At which strain along [001] under uniaxial stress does the mean nearest-neighbour distance of Nb2O5 (Pmmn) come to 1.8688 Å? The tolerance is 0.0008 Å. To answer this, I ran PBEsol calculations in the unnamed plane-wave code. The set of possible settings is -2, -1, 0, +1 and +2 %, and no others can be run.

The first run, at +2 %, gives 1.8528 Å.

The first result, taken at the outermost setting, was under the target. The search can only move one way from there, so 0 % followed, giving 1.8596 Å.

Following a straight line through the last two points, the target lies near −2.7 %. The next run is therefore at −2 %. It gives 1.8686 Å.

This result is within the tolerance of the target. The search ends here.

The next table summarizes the runs. Each row is one run, in the order it was made.

```
strain (%)  mean nearest-neighbour distance (Å)
2                                        1.8528
0                                        1.8596
−2                                       1.8686
```